To locate the share of Ni replaced by Cu at which Co3Ni5 (P2/m) attains a volume per atom of 11.57 Å³ within 0.03 Å³, we performed EAM calculations in LAMMPS at several settings. The setup permits computations at 0, 20, 60, 80 and 100 %, and no further settings are included in the series.

Starting at 60 %, we obtain 11.31 Å³. This value is too low, and since a single run does not show which way to go, a second run is made at 0 %. It gives 10.99 Å³. The direction of the last step proved wrong, so a run on the other side, at 100 %, follows. It gives 11.55 Å³. With this value inside the tolerance, the search is complete after three runs.